# Finding the biaxial strain in the (001) plane that gives MgO (Pm-3n) a chosen minimum direct gap

Here we search for the biaxial strain in the (001) plane that gives MgO (Pm-3n) a minimum direct gap of 2.77 eV, to within 0.01 eV. The calculations are done with PBE, using VASP. Only the following settings are open to us for calculations: -3, -2, -1 and 0 %. Any answer must come from one of these.

To start, we run the calculation at 0 %. It gives 2.90 eV.

With -2 %, the next run gives 2.83 eV. We chose this setting because the first run, made at one end of the range, gave a value that was too high, which leaves only the settings on one side.

The last two runs define a straight line, and that line reaches the target near -3.7 %. The closest setting on offer is -3 %. It gives 2.77 eV.

That result lies within the tolerance, and we can stop here. The search took three runs.